A target Fermi velocity among crystals of the CsCl type

The task is to find, among 12 crystals of the CsCl type, a crystal whose Fermi velocity is 2.08 ×10⁵ m/s to within 0.40 ×10⁵ m/s. Candidates are computed one by one with RPBE in VASP 6.6.1. We already have the mean atomic mass for all candidates. These values are listed here.

| candidate | mean atomic mass (u) |
|---|---|
| CuSn | 91.1 |
| ZnCu | 64.5 |
| CoB | 34.9 |
| AlPd | 66.7 |
| CoSi | 43.5 |
| FeSi | 42.0 |
| GaCo | 64.3 |
| ZrRu | 96.1 |
| YZn | 77.1 |
| CaCd | 76.2 |
| GaNi | 64.2 |
| MnZn | 60.2 |

For crystals of the CsCl type, previous results suggest that the Fermi velocity is mostly higher where the mean atomic mass is higher. The choice is guided by this.

The first candidate is CoSi, with a Fermi velocity of 2.52 ×10⁵ m/s.

Too high. The next candidate, FeSi, has a lower mean atomic mass (42.0 u) and gives 2.29 ×10⁵ m/s.

Since the result lies within the tolerance, this is the crystal sought and no further candidates need checking.